The task is to find a crystal with a Young's modulus of 213.25 GPa, within 5.00 GPa. There are 8 crystals that contain calcium to choose from. We calculate them one by one with MACE-MPA-0 in MACE.

The table shows the formation energy for each candidate. These values come from earlier calculations.

```
candidate          structure  formation energy (eV/atom)
CaNiCuP2               I-4m2                      −0.707
Ca8ZnCdO10              R-3m                      −2.728
CaLaTa2O6              Fm-3m                      −2.915
CaGeO3      cubic perovskite                      −2.329
Ca2LiGaO4             P4/mmm                      −2.257
CaCd3C4O12               P-1                      −1.733
CaGe2                   R-3m                      −0.475
Ca2ZrHfO6             P4/mmm                      −3.313
```

For crystals that contain calcium, earlier results link formation energy and Young's modulus. Where the formation energy is higher, the Young's modulus is mostly lower. This helps us pick candidates.

First we calculate Ca8ZnCdO10. Its Young's modulus is 141.78 GPa. This is too low. So we pick a crystal with a lower formation energy: Ca2ZrHfO6, with −3.313 eV/atom. It gives 214.75 GPa. So this is the crystal we were looking for.